## Sb2TeSeS (R3m): volume per atom as a function of biaxial strain in the (0001) plane

This entry seeks the biaxial strain in the (0001) plane at which Sb2TeSeS (R3m) has a volume per atom of 26.84 Å³. A deviation of 0.03 Å³ is accepted. The runs use PBE+D3(BJ) in VASP. Only the settings -0.75, 0, +0.75 and +1.5 % are available for runs.

At +1.5 % the result is 27.18 Å³. The result up to now is too high. The relevant fact is that stretching a crystal usually gives it more volume. This points toward 0 %. At 0 % the value is 26.82 Å³. This value counts as a match for the target of 26.84 Å³. The search ends here.